Selecting from crystals of three elements by mean nearest-neighbour distance

One at a time, 11 crystals of three elements are calculated with SevenNet-l3i5 in SevenNet until one has a mean nearest-neighbour distance of 2.5429 Å, within 0.0300 Å. The table lists the known mean atomic mass of every candidate.

```
candidate         structure  mean atomic mass (u)
WMoN2                  Pmm2                  77.0
Ga3In2As5               R3m                  81.3
Hf3NbS8               I-42m                  73.7
SrTaO3     cubic perovskite                  63.3
CoNiPt                 P3m1                 104.2
ZrGe5N8                R-3m                  40.5
ScTaO4               Pmn2_1                  48.3
YPdBi          half-Heusler                 134.8
Ti3CoSi8              Pm-3m                  35.6
Ga3Sb2As              I-4m2                  87.9
Tl3Se3N                 R3m                 123.4
```

For crystals of three elements, earlier results link a higher mean atomic mass to a larger mean nearest-neighbour distance in most cases, which guides the choice of candidate. The first candidate is YPdBi, with a mean nearest-neighbour distance of 2.9184 Å. This is above the target. A candidate with a lower mean atomic mass should help, and Ga3Sb2As has one, at 87.9 u. Its result is 2.5923 Å. The last two results, joined by a straight line, suggest a mean atomic mass of about 80.8 u. Among the rest, Ga3In2As5 (81.3 u) is nearest. It gives 2.5367 Å. This crystal is the one looked for, found after three runs.